The question is at which pressure the density of SiC3 (Pmm2) reaches 2.635 g/cm³, within 0.020 g/cm³. I answered it with PBE+D3(BJ) calculations in the unnamed code. Only the following settings are available for the runs: 0, 2, 4 and 8 GPa.

A first calculation at 0 GPa comes out at 2.296 g/cm³. The value so far is too low. Since pressure raises the density, the next setting to try is 4 GPa, and that gives 2.494 g/cm³. Fitting a straight line to the last two runs suggests 6.8 GPa. The closest setting on offer is 8 GPa, and the result is 2.646 g/cm³. That meets the target within the tolerance, and the search ends here.

Here is the full list of runs, in the order I ran them:

| pressure (GPa) | density (g/cm³) |
|---|---|
| 0 | 2.296 |
| 4 | 2.494 |
| 8 | 2.646 |